## Selection by volume per atom from crystals that contain hydrogen

Target: volume per atom of 11.7 Å³ (tolerance 0.7 Å³). Candidates: 13 crystals that contain hydrogen. Method: PBEsol, Quantum ESPRESSO 7.5, one candidate per run.

Known values of mean atomic mass for all candidates:

<table>
<tr><th>candidate</th><th>structure</th><th>mean atomic mass (u)</th></tr>
<tr><td>KH</td><td>rock salt</td><td>20</td></tr>
<tr><td>KB3H3</td><td>Fm-3m</td><td>11</td></tr>
<tr><td>LiTeH</td><td>Pmc2_1</td><td>45</td></tr>
<tr><td>Rb4HCl3</td><td>P4/mmm</td><td>56</td></tr>
<tr><td>AgP2HO6</td><td>R32</td><td>27</td></tr>
<tr><td>Na2GaH4ClO4</td><td>P4/nmm</td><td>18</td></tr>
<tr><td>NaZnHI2</td><td>Pmmm</td><td>69</td></tr>
<tr><td>Cs2MnTlH6</td><td>Fm-3m</td><td>53</td></tr>
<tr><td>NaP2HO6</td><td>R32</td><td>18</td></tr>
<tr><td>Li2TeH2O</td><td>Pm</td><td>27</td></tr>
<tr><td>CsH</td><td>CsCl type</td><td>67</td></tr>
<tr><td>Mg3H2Cl4</td><td>I4/mmm</td><td>24</td></tr>
<tr><td>LaH</td><td>NiAs type</td><td>70</td></tr>
</table>

In earlier results for crystals that contain hydrogen, mean atomic mass and volume per atom mostly rise together: a higher mean atomic mass means a larger volume per atom. This informs which candidate is tried.

Li2TeH2O is calculated first. Result: 13.0 Å³.

Above target. A candidate with a lower mean atomic mass is taken: Mg3H2Cl4, mean atomic mass = 24 u, giving 21.5 Å³.

Mg3H2Cl4 does not follow the rule of thumb: its result lies further from the target. Mean atomic mass alone does not determine the outcome. Since the value is above the target, Na2GaH4ClO4 is chosen for its lower mean atomic mass (18 u). Result: 12.1 Å³.

This crystal fits the search, which ends after three runs.